For ScAlInN3 (P3m1), the thickness of a film with (11-20) faces is to be found at which the band gap equals 0.40 eV within 0.02 eV. Runs are made with PW91 in SIESTA. The crystal structures were relaxed beforehand with PBE. Runs are limited to the following settings: 4.7, 6.3, 7.9 and 9.4 Å.

The initial run is carried out at 4.7 Å and gives 0.00 eV.

The first run was made at an extreme of the available settings, and the value obtained was too low. Only the settings on one side therefore remain, and 7.9 Å is taken next. It gives 0.34 eV.

The direction is correct, but a larger step is needed. At 9.4 Å, a value of 0.40 eV is found.

The result agrees with the target, 0.40 eV, to within the tolerance. The search is therefore stopped.

The runs described above are listed below in the order in which they were carried out.

```
thickness (Å)  band gap (eV)
4.7                     0.00
7.9                     0.34
9.4                     0.40
```